## InSe (R3m): share of In replaced by Al required for a target Young's modulus

For InSe (R3m), the aim is a Young's modulus of 38.03 GPa, within 0.40 GPa, by adjusting the share of In replaced by Al. Each run is calculated with r2SCAN+D3(BJ) in VASP. Runs could be performed at 0, 25, 50, 75 and 100 % and at no other settings.

The initial run at 25 % yields 39.56 GPa.

With the value too high and only one run so far, a second run at 0 % is needed. It yields 38.16 GPa. With this value inside the tolerance, no further runs are needed.